Volume per atom of AlBAsN (R3m) as a function of pressure

The aim is to find the pressure at which AlBAsN (R3m) has a volume per atom of 12.255 Å³, within 0.020 Å³. Method: PBEsol in GPAW. The available settings are 0, 2, 4 and 6 GPa, and no others can be run.

Starting at 4 GPa gives 12.103 Å³. So far the result is too low. Because pressure lowers the volume per atom, the search moves to 2 GPa, which gives 12.249 Å³. That result is close enough to 12.255 Å³. The search stops after two runs.